**Reaching a wanted maximum zone-centre phonon frequency without LO shift in GaInSe2 (single layer) by adjusting the biaxial strain in its plane**

The question for GaInSe2 (single layer) is this: at which biaxial strain in its plane does its maximum zone-centre phonon frequency without LO shift come to 276.1 cm⁻¹, within 0.5 cm⁻¹? Calculations with PBEsol in GPAW will tell us. The only settings at which we can run the calculation are -0.75, 0, +0.75 and +1.5 %.

The first run, at 0 %, gives 273.1 cm⁻¹. The value is below the target, but from one run alone we cannot tell in which direction to go. A second run at +1.5 % gives 266.5 cm⁻¹. Fitting a straight line to the last two points, we expect the target at about -0.68 %, so the next run is at -0.75 %, the nearest available setting. It yields 276.3 cm⁻¹. The result therefore lies close enough to the target of 276.1 cm⁻¹, and we stop after three runs.